We sought the strain along [100] under uniaxial stress at which the volume per atom of SiGeO4 (Cmmm) reaches 8.52 Å³, within 0.01 Å³, using PET-MAD-S 1.6+D3(BJ) calculations in UPET. Runs can be carried out only at -1.5, -0.75, 0, +0.75 and +1.5 %, with no intermediate settings.

At 0 %, the initial run returns 8.47 Å³.

With the current value too low, the choice of the next setting follows from the fact that stretching a crystal usually gives it more volume. Accordingly, +0.75 % is calculated next and yields 8.52 Å³. The target is met at +0.75 %, where we obtain 8.52 Å³, after a total of two runs.